This section searches 12 iridium-doped crystals for a maximum gap near the Fermi level of 1.55 eV, with a tolerance of 0.10 eV. The maximum gap near the Fermi level is calculated for each candidate in turn, with HSE06 in the unnamed plane-wave code. The candidates and their distance to the site's neighbours, as found in earlier calculations, are as follows.

| candidate | crystal structure | defect | mean distance to neighbours (Å) |
|---|---|---|---|
| Ta2O5 | C2/c | Ir-doped, cell of 28 atoms | 1.9605 |
| MoO3 | P2_1/c | Ir-doped, cell of 32 atoms | 1.8546 |
| HfO2 | P4_2/nmc | Ir-doped, cell of 24 atoms | 1.9953 |
| BaNi2As2O8 | R-3 | Ir-doped, cell of 52 atoms | 1.8413 |
| SiO2 | rutile | Ir-doped, cell of 48 atoms | 1.9305 |
| Si3N4 | P6_3/m | Ir-doped, cell of 42 atoms | 1.9592 |
| ZnS | P6_3mc | Ir-doped, cell of 48 atoms | 2.3724 |
| SnS | Pnma | Ir-doped, cell of 32 atoms | 2.3836 |
| Al2Ru | Fddd | Ir-doped, cell of 48 atoms | 2.6534 |
| GaSb | zinc blende | Ir-doped, cell of 32 atoms | 2.5351 |
| Al2O3 | R-3c | Ir-doped, cell of 40 atoms | 2.0266 |
| SnO2 | P4_2/mnm | Ir-doped, cell of 24 atoms | 2.0061 |

The choice is guided by a trend seen in earlier results for iridium-doped crystals: those with a larger distance to the site's neighbours mostly show a smaller maximum gap near the Fermi level. Starting with Ir-doped SnO2, the maximum gap near the Fermi level comes out at 1.75 eV. The result is above the target. The next candidate, Ir-doped ZnS, has a larger distance to the site's neighbours of 2.3724 Å and gives 1.54 eV. Since the value is within the tolerance, this crystal is the answer, and no further crystals need to be checked.